Among 13 barium-doped crystals, one with a change in volume per atom of 1.218 %, within 0.100 %, was sought by calculating candidates in sequence with MACE and MACE-MPA-0.

I list below the distance to the site's neighbours of the candidates, as known from earlier calculations.

```
candidate  crystal structure                      defect  mean distance to neighbours (Å)
Rb3CuO2               P2_1/c  Ba-doped, cell of 24 atoms                           2.6345
Sr2PH                   P3m1  Ba-doped, cell of 36 atoms                           3.1728
Sr3CaSe4               Pm-3m  Ba-doped, cell of 32 atoms                           3.2009
KAuC2N2                  R-3  Ba-doped, cell of 36 atoms                           2.8252
SrIn2P2             P6_3/mmc  Ba-doped, cell of 30 atoms                           3.1490
PbF2                fluorite  Ba-doped, cell of 24 atoms                           2.6812
SrCa5                   C2/m  Ba-doped, cell of 36 atoms                           4.0131
LaTaO4                Cmc2_1  Ba-doped, cell of 24 atoms                           2.8260
La2BiO2               I4/mmm  Ba-doped, cell of 25 atoms                           2.5996
SrCu2O2             I4_1/amd  Ba-doped, cell of 30 atoms                           2.8072
La3Ag4Sn4               Immm  Ba-doped, cell of 33 atoms                           3.4560
LaYAl2O6                 R32  Ba-doped, cell of 40 atoms                           2.5994
Y6ScInN8                C2/m  Ba-doped, cell of 32 atoms                           2.6500
```

In earlier results for barium-doped crystals, those with a larger distance to the site's neighbours mostly had a smaller change in volume per atom. I relied on this when choosing the next candidate. A first calculation for Ba-doped Y6ScInN8 gave 3.400 %. As the result was above the target, the next candidate needed a larger distance to the site's neighbours. Ba-doped La3Ag4Sn4, with 3.4560 Å, gave 1.180 %. Its value matches the target of 1.218 % within the tolerance, so this is the crystal I was looking for.